# Finding a crystal with a given transverse speed of sound among crystals that contain aluminium

Among 10 crystals that contain aluminium, we look for one with a transverse speed of sound of 3.588 km/s ± 0.090 km/s. Candidates are calculated one by one with MACE-MPA-0 in MACE 0.3.16. Known values of mean atomic mass for all candidates:

| candidate | structure | mean atomic mass (u) |
|---|---|---|
| Al2GaN3 | Cmc2_1 | 27.6 |
| AlIn4N5 | R-3m | 55.6 |
| AlPS4 | I-4 | 31.0 |
| Hf4Al6AgAu | C2/m | 98.4 |
| Al2GaCo3 | P4/mmm | 50.1 |
| AlGaO3 | R3m | 28.9 |
| YAlAu | half-Heusler | 104.3 |
| AlAgPt2W12 | P2/m | 170.7 |
| HfAlCo2 | P4/mmm | 80.8 |
| AlGaSe3 | Cc | 66.7 |

The choice follows a trend from earlier results for crystals that contain aluminium: where the mean atomic mass is higher, the transverse speed of sound is mostly lower.

Al2GaN3 is calculated first and gives 5.067 km/s.

The result lies above the target. A crystal with a higher mean atomic mass comes next, Hf4Al6AgAu (98.4 u), and gives 2.966 km/s.

Drawing a straight line through the last two points gives a mean atomic mass of about 77.4 u for the target. HfAlCo2, with 80.8 u, is the nearest remaining candidate and gives 2.849 km/s.

The rule of thumb fails for HfAlCo2, whose result is further from the target. Since the mean atomic mass does not tell the whole story, the search continues. Since the value falls short of the target, we pick Al2GaCo3, with a lower mean atomic mass of 50.1 u. Its result is 3.809 km/s.

A straight line through the two latest results reaches the target at a mean atomic mass near 57.2 u. AlIn4N5 has the closest mean atomic mass of the remaining crystals, 55.6 u, and yields 3.571 km/s.

This crystal is the match, and the search concludes.